Using the unnamed code with r2SCAN+D3(BJ)-ATM, we calculate the shear modulus of 9 crystals of two elements one at a time, until one reaches 108.4 GPa within 4.0 GPa. For reference, we list the mean nearest-neighbour distance of each candidate. These values come from earlier calculations.

```
candidate          mean nearest-neighbour distance (Å)
HfO2 (rutile)                                    2.084
RuSe2 (Pa-3)                                     2.472
SiSn (NiAs type)                                 2.814
AlAs (wurtzite)                                  2.448
ZrC (rock salt)                                  2.350
InSe (P6_3/mmc)                                  2.645
RuSe2 (CdI2 type)                                2.480
RuSe2 (P6_3/mmc)                                 2.488
GaSe (P6_3/mmc)                                  2.445
```

In earlier results for crystals of two elements, crystals whose mean nearest-neighbour distance is larger mostly have a shear modulus that is lower. This gives us a reasonable order in which to try the candidates.

The first candidate is RuSe2 (P6_3/mmc), and its shear modulus comes out as 19.9 GPa. Since the value is too low, the next candidate should have a smaller mean nearest-neighbour distance. We take HfO2, with 2.084 Å, which gives 108.7 GPa. This crystal is the one we were looking for, so the search ends here.